The aim was to find the biaxial strain in its plane at which the mean nearest-neighbour distance of TaPtS4 (single layer) came to 2.452 Å, within 0.001 Å. The runs used PBE in the unnamed plane-wave code. Only a fixed set of settings was available for the simulations: 0, +1.5, +3 and +4.5 %.

A first calculation at +4.5 % yielded 2.460 Å. With the current value too high, the search drew on a basic fact: stretching a crystal usually moves its atoms apart. Following it, the next run was made at +1.5 % and gave 2.445 Å. A linear estimate from the last two runs put the target near +2.9 %, so the run was made at +3 %, the closest setting available. It gave 2.452 Å. That was close enough to 2.452 Å, and the search ended after three runs.